The question is at which share of N replaced by C the density of states near the Fermi level of HfN (rock salt) reaches 0.18 states/eV per atom, within 0.01 states/eV per atom. We answer it with PBEsol calculations in VASP. Any run has to use one of 0, 33.3, 66.7 and 100 %. Settings in between are not available.

We start at 100 % and get 0.15 states/eV per atom.
The first run used a setting at the end of the range. Its result was too low. Only settings on one side remain. The next run uses 66.7 %. It gives 0.18 states/eV per atom.
This is close enough to 0.18 states/eV per atom, within the tolerance. The search ends after two runs.